In this exercise, the minimum direct gap of 8 crystals of space group R-3c that contain oxygen is calculated one candidate at a time, using LDA in FLEUR MaX-R8.1, until one comes within 0.1 eV of 5.0 eV. Before these calculations, all structures were relaxed using PBE.

For every candidate, the mean atomic mass is already known and is given in the following table.

\begin{tabular}{lr}
\hline
candidate & mean atomic mass (u) \\
\hline
LiNbO3 & 29.6 \\
YScO3 & 36.4 \\
LiBiO3 & 52.8 \\
Al2O3 & 20.4 \\
LaAlO3 & 42.8 \\
LuYO3 & 62.4 \\
YGaO3 & 41.3 \\
YAlO3 & 32.8 \\
\hline
\end{tabular}

In earlier results for crystals of space group R-3c that contain oxygen, crystals with a higher mean atomic mass have usually had a smaller minimum direct gap. The search makes use of this trend.

The first candidate is Al2O3, whose minimum direct gap comes out at 5.8 eV. To bring the value down, we pick a crystal with a higher mean atomic mass: YAlO3, at 32.8 u. This gives 5.0 eV. This crystal meets the requirement, so no further candidates need to be checked.